## Screening crystals of space group I-42d for a target band gap

Which of 12 crystals of space group I-42d reaches a band gap of 0.755 eV, within 0.080 eV? To answer this, I computed the band gap of one candidate at a time with LDA in FLEUR. For the geometries, I used structures relaxed beforehand with a different method, PBEsol. For all candidates the mean atomic mass is available beforehand. I list it in the following table.

```
candidate  mean atomic mass (u)
LiGaTe2                   82.97
ZnSnAs2                   83.48
MgSiSb2                   73.98
SnS2                      60.94
ZnGeAs2                   71.96
AlAgSe2                   73.20
AgPN2                     41.71
Si2SnC                    46.72
ZnCdTe2                  108.25
MgSiP2                    28.58
BeSiN2                    16.28
GeSnSb2                  108.72
```

Within crystals of space group I-42d, earlier calculations show that the band gap mostly moves against the mean atomic mass, such that a higher mean atomic mass means a smaller band gap. The search followed this trend. I started the search with AlAgSe2, whose band gap came out as 0.953 eV. Since the result is above the target, the next candidate was LiGaTe2, with a higher mean atomic mass of 82.97 u. This gave 1.633 eV. For LiGaTe2 the value moved away from the target rather than toward it. The mean atomic mass therefore does not account for everything, but I kept using it as a guide. Since the result is above the target, the next candidate was ZnCdTe2, with a higher mean atomic mass of 108.25 u. This gave 0.779 eV. At 0.779 eV, the 0.755 eV target is met by ZnCdTe2. In all, the search required three runs.